**Searching crystals that contain magnesium for a given formation energy**

One of 13 crystals that contain magnesium is to be found whose formation energy is −1.68 eV/atom, to within 0.09 eV/atom. LDA calculations in VASP 6.6.1 treat one candidate at a time. From earlier calculations, the candidates have the following volumes per atom:

```json
[
  {"candidate": "MgTi", "structure": "CsCl type", "volume per atom (Å³)": 17.713},
  {"candidate": "MgZnO2", "structure": "P4/mmm", "volume per atom (Å³)": 9.236},
  {"candidate": "MgZrAlIr", "structure": "F-43m", "volume per atom (Å³)": 16.037},
  {"candidate": "MgZn2CdO4", "structure": "P3m1", "volume per atom (Å³)": 12.435},
  {"candidate": "LaMg2Cu9", "structure": "P6_3/mmc", "volume per atom (Å³)": 13.993},
  {"candidate": "MgGe2SnO7", "structure": "C2", "volume per atom (Å³)": 12.085},
  {"candidate": "MgAg", "structure": "R-3m", "volume per atom (Å³)": 17.378},
  {"candidate": "MgGe2O4", "structure": "Imma", "volume per atom (Å³)": 11.222},
  {"candidate": "MgPbS2", "structure": "R3m", "volume per atom (Å³)": 26.906},
  {"candidate": "MgRh2O4", "structure": "spinel", "volume per atom (Å³)": 10.801},
  {"candidate": "MgIn2GeO6", "structure": "P-6m2", "volume per atom (Å³)": 11.513},
  {"candidate": "MgZnO2", "structure": "Cmmm", "volume per atom (Å³)": 11.973},
  {"candidate": "Mg2ZnCdO4", "structure": "P3m1", "volume per atom (Å³)": 12.473}
]
```

Since earlier results for crystals that contain magnesium mostly pair a larger volume per atom with a higher formation energy, the search is guided by the volume per atom.

First candidate: LaMg2Cu9, with −0.15 eV/atom. The value exceeds the target, so the choice moves to a smaller volume per atom. MgZnO2 (P4/mmm) (9.236 Å³) gives −2.38 eV/atom. By a straight line through the last two points, the target lies near a volume per atom of 10.729 Å³. MgRh2O4, with 10.801 Å³, comes closest and gives −1.62 eV/atom. With this result the target −1.68 eV/atom is met, and this crystal is the answer.